## Finding among films with (11-20) faces a crystal with a target surface energy

Out of 12 films with (11-20) faces, the aim was to find one with a surface energy of 1.289 J/m², allowing 0.040 J/m². Candidates were calculated one after another with MACE-MPA-0+D3(BJ) in MACE.

Before the search, we gathered the mean nearest-neighbour distance of each candidate from earlier calculations:

```json
[
  {"candidate": "Al4GaSb4P(11-20)", "crystal structure": "R3m", "film": "6.4 Å", "mean nearest-neighbour distance (Å)": 2.5385},
  {"candidate": "Mg2ZnCdO4(11-20)", "crystal structure": "P3m1", "film": "5.1 Å", "mean nearest-neighbour distance (Å)": 1.9605},
  {"candidate": "InP(11-20)", "crystal structure": "wurtzite", "film": "8.4 Å", "mean nearest-neighbour distance (Å)": 2.5247},
  {"candidate": "ScAlMgO4(11-20)", "crystal structure": "R3m", "film": "8.1 Å", "mean nearest-neighbour distance (Å)": 1.9049},
  {"candidate": "Ga4InAs2P3(11-20)", "crystal structure": "R3m", "film": "6.0 Å", "mean nearest-neighbour distance (Å)": 2.3804},
  {"candidate": "Al2InP2N(11-20)", "crystal structure": "P3m1", "film": "7.5 Å", "mean nearest-neighbour distance (Å)": 2.1563},
  {"candidate": "LaLuO3(11-20)", "crystal structure": "P3m1", "film": "7.5 Å", "mean nearest-neighbour distance (Å)": 2.1884},
  {"candidate": "AgBiS2(11-20)", "crystal structure": "R-3m", "film": "6.0 Å", "mean nearest-neighbour distance (Å)": 2.6589},
  {"candidate": "CdHgSeS(11-20)", "crystal structure": "R3m", "film": "6.4 Å", "mean nearest-neighbour distance (Å)": 2.5479},
  {"candidate": "LaMg2TaO6(11-20)", "crystal structure": "R-3", "film": "8.4 Å", "mean nearest-neighbour distance (Å)": 2.0152},
  {"candidate": "MgCdSe2(11-20)", "crystal structure": "R3m", "film": "8.5 Å", "mean nearest-neighbour distance (Å)": 2.5547},
  {"candidate": "GaAlN2(11-20)", "crystal structure": "P3m1", "film": "6.2 Å", "mean nearest-neighbour distance (Å)": 1.8553}
]
```

Earlier data on films with (11-20) faces showed a larger mean nearest-neighbour distance mostly paired with a lower surface energy. The next candidate was chosen with this in mind. For the first candidate, Al2InP2N(11-20), the calculation gave 0.519 J/m². Since the value was below the target, the search moved to a smaller mean nearest-neighbour distance with GaAlN2(11-20), at 1.8553 Å, which gave 2.225 J/m². The linear estimate from the last two runs was a mean nearest-neighbour distance of about 2.0204 Å. Among the crystals left, LaMg2TaO6(11-20), at 2.0152 Å, was nearest, and its calculation gave 1.138 J/m². Drawing a straight line through the last two results, we estimated that the target lay at a mean nearest-neighbour distance of about 1.9930 Å. The closest remaining candidate was Mg2ZnCdO4(11-20) (1.9605 Å), which gave 1.308 J/m². This crystal met the target within the tolerance, and the search ended after four runs.